Among 8 crystals with the antifluorite structure, we look for a minimum direct gap of 3.37 eV with a tolerance of 0.10 eV. The minimum direct gap of each candidate is calculated with G0W0@PBE in VASP, one at a time. The crystal structures were relaxed beforehand with a different method, PBE. For every candidate, the mean atomic mass is already known. It is listed in the table below.

```
candidate	mean atomic mass (u)
Li2Te	47
Li2O	10
Li2Se	31
Mg2Si	26
Na2Te	58
Rb2Se	83
Na2O	21
Li2S	15
```

Among crystals with the antifluorite structure, a higher mean atomic mass mostly goes with a smaller minimum direct gap, as earlier results show. We use this to choose among the candidates.

1. The first candidate is Li2S. Its minimum direct gap comes out as 6.01 eV.
2. This is too high, so the next candidate should have a higher mean atomic mass. We take Li2Te, whose mean atomic mass is 47 u. It gives 4.52 eV.
3. Too high. Following the rule of thumb, we pick Na2Te, with a higher mean atomic mass of 58 u. The result is 3.40 eV.

This matches the target of 3.37 eV within the tolerance, so this crystal is the one we are looking for.